Among 13 cadmium-doped crystals, I looked for one with a substitution energy of 0.6 eV, within 0.1 eV, calculating one at a time with PET-OMat-S+D3(BJ) in UPET. Here is the distance to the site's neighbours for each candidate, taken from earlier calculations:

| candidate | crystal structure | defect | mean distance to neighbours (Å) |
|---|---|---|---|
| RbLi2H3 | P-3m1 | Cd-doped, cell of 24 atoms | 2.125 |
| In2TeSe | P6_3mc | Cd-doped, cell of 32 atoms | 2.722 |
| InAgSe2 | I-42d | Cd-doped, cell of 32 atoms | 2.638 |
| MgH2O2 | – | Cd-doped, sheet, cell of 35 atoms | 2.311 |
| InCuO2 | P6_3/mmc | Cd-doped, cell of 32 atoms | 2.293 |
| Ga3InSe3S | P3m1 | Cd-doped, +2% biaxial strain in the (0001) plane, cell of 32 atoms | 2.623 |
| Al2GaInO6 | R3 | Cd-doped, cell of 40 atoms | 2.296 |
| AlIn5AsP5 | P3m1 | Cd-doped, cell of 48 atoms | 2.576 |
| ScN | zinc blende | Cd-doped, cell of 32 atoms | 2.279 |
| InTe | P6_3/mmc | Cd-doped, −1.2% biaxial strain in the (0001) plane, cell of 32 atoms | 2.806 |
| Zn2Hg2SeS3 | P3m1 | Cd-doped, cell of 48 atoms | 2.583 |
| GaInSbP | Pm | Cd-doped, cell of 32 atoms | 2.685 |
| ScAlSe3 | P3m1 | Cd-doped, cell of 35 atoms | 2.628 |

Earlier results for cadmium-doped crystals show that those with a larger distance to the site's neighbours mostly have a lower substitution energy, so I used that to guide the choice. Starting with Cd-doped ScAlSe3, I got a substitution energy of 0.9 eV. To bring the value down, I chose Cd-doped GaInSbP, with a larger distance to the site's neighbours of 2.685 Å, and it gave 0.3 eV. Going by a straight line through the last two results, a distance to the site's neighbours of about 2.657 Å should hit the target. That made Cd-doped InAgSe2, with 2.638 Å, the next choice, and it gave 0.6 eV. That puts it within the tolerance, so I stopped the search with this crystal.